Pressure as a means of setting the band gap of SnSiO4 (Pmma)

Using GPAW 26.7.0 and GLLB-SC, a series of runs was performed on SnSiO4 (Pmma) to locate the pressure at which its band gap equals 5.378 eV within 0.020 eV. The crystal structures used here had previously been relaxed with r2SCAN. Calculations are available only at 0, 1.5, 3, 4.5 and 6 GPa.

The search begins at 6 GPa, where the result is 5.684 eV. The value from the first run, taken at an end of the range, was too high. Since the search cannot go further in that direction, it proceeds to 3 GPa, where the value is 5.501 eV.

From a linear estimate based on the last two runs, about 1.0 GPa is expected to give the target. The calculation is therefore run at 1.5 GPa and returns 5.387 eV. This result is close enough to the target, within the stated tolerance, and the search ends at this point.